We wanted to find the biaxial strain in the (001) plane at which Ba2SrTi3O9 (Cmmm) had a volume per atom of 12.69 Å³, give or take 0.01 Å³. For that we ran rigid-ion Morse in LAMMPS. Only the settings -0.5, 0, +0.5 and +1 % are admissible for the calculations.

At 0 %, the starting point, the calculation gave 12.57 Å³.

At this point the value was too low. We knew that stretching a crystal usually gives it more volume, so we moved to +1 %, which gave 12.69 Å³. This was close enough to 12.69 Å³, so no further runs were needed.